Finding the strain along [1-100] under uniaxial stress that gives NaYbSe2 (R-3m) a chosen minimum direct gap

We seek the strain along [1-100] under uniaxial stress at which NaYbSe2 (R-3m) has a minimum direct gap of 2.848 eV, to within 0.010 eV, and we use PBE in VASP 6.6.1 to find it. We can run the calculation only at -3, -2, -1 and 0 %.

At 0 %, the starting point, the calculation yields 2.953 eV.

An extreme setting starts the search, and its result exceeds the target. This leaves candidates on one side only. Among them, −2 % comes next and gives 2.821 eV.

With the target enclosed by the runs at −2 % and 0 %, we choose −1 % in between. It yields 2.889 eV.

The settings −2 % and −1 % are neighbours, and the target 2.848 eV lies between their results, yet neither result falls within the tolerance. The closer of the two is −2 %, with 2.821 eV. A straight line between the two results reaches the target at about −1.6 %.